Screening zirconium-doped crystals that contain oxygen for a target change in volume per atom

You want to know which of 10 zirconium-doped crystals that contain oxygen comes to a change in volume per atom of −2.67 %, give or take 0.20 %. I work through them one at a time with PBE in Quantum ESPRESSO 7.5. The table below lists the distance to the site's neighbours of each candidate from earlier calculations.

```
candidate,crystal structure,defect,mean distance to neighbours (Å)
ScAlGa2O6,R3,"Zr-doped, cell of 40 atoms",2.13
LaNbO4,I4_1/a,"Zr-doped, cell of 24 atoms",2.27
ScAl3O6,R3,"Zr-doped, cell of 40 atoms",2.17
TiO,P-62m,"Zr-doped, cell of 36 atoms",2.18
Ba2SrTi3O9,P4mm,"Zr-doped, cell of 30 atoms",2.09
LaY2ScO6,R3,"Zr-doped, cell of 30 atoms",2.18
Y2TaNbO8,C2,"Zr-doped, cell of 24 atoms",2.26
La5YO9,P3m1,"Zr-doped, cell of 45 atoms",2.09
LaTaO4,P2_1/c,"Zr-doped, cell of 24 atoms",2.11
NbBiO4,P2/c,"Zr-doped, cell of 24 atoms",2.12
```

Among zirconium-doped crystals that contain oxygen, a larger distance to the site's neighbours mostly goes with a smaller change in volume per atom, according to earlier results. That guides which candidate I try.

Zr-doped TiO goes first, at 1.67 %. Too high, so I move to a larger distance to the site's neighbours. Zr-doped LaNbO4 has 2.27 Å and comes out at −7.39 %. The value is too low. Next is Zr-doped Y2TaNbO8, with a smaller distance to the site's neighbours of 2.26 Å, and it gives −2.66 %. This meets the target −2.67 % within the tolerance, and the search ends with this crystal.